At which biaxial strain in the (111) plane does the mean nearest-neighbour distance of ScIn3 (Cu3Au type) reach 3.119 Å, within 0.002 Å? Calculations with PBEsol in VASP answer this. We can run the calculation at -1.5, -1, -0.5 and 0 % only.

At 0 %, the first run gives 3.150 Å.

So far the value is too high. Since stretching a crystal usually moves its atoms apart, we move to -1 %. The result is 3.119 Å.

The result is close enough to 3.119 Å. The search ends after two runs.